This entry tracks a search over pressure for Si3N4 (P6_3/m). The target is a mean nearest-neighbour distance of 1.731 Å within 0.001 Å, and each run uses MACE-MPA-0 in MACE 0.3.16. Only 0, 2.5, 5 and 7.5 GPa are available as settings for the runs.

The search starts at 0 GPa, which gives 1.742 Å. With the value too high and the fact that pressure usually brings the atoms closer together, 2.5 GPa is the next setting to run. It yields 1.736 Å. A straight line through the last two runs reaches the target near 4.6 GPa. The nearest available setting is 5 GPa, which gives 1.731 Å. Close enough to 1.731 Å. Done after three runs.